### Finding the pressure that gives Rb3SbBr6 (Fm-3m) a chosen volume per atom

At which pressure does the volume per atom of Rb3SbBr6 (Fm-3m) equal 39.5 Å³, within 0.4 Å³? Calculations with r2SCAN in VASP 6.6.1 settle it. Settings are fixed in advance. They are 0, 1.5, 3 and 6 GPa, and runs are possible at these only.

The first run is at 6 GPa. It gives 34.2 Å³. The value so far is too low. It is known that pressure lowers the volume per atom. The next setting is therefore 1.5 GPa. It gives 39.5 Å³. This lies within the tolerance. The search took two runs.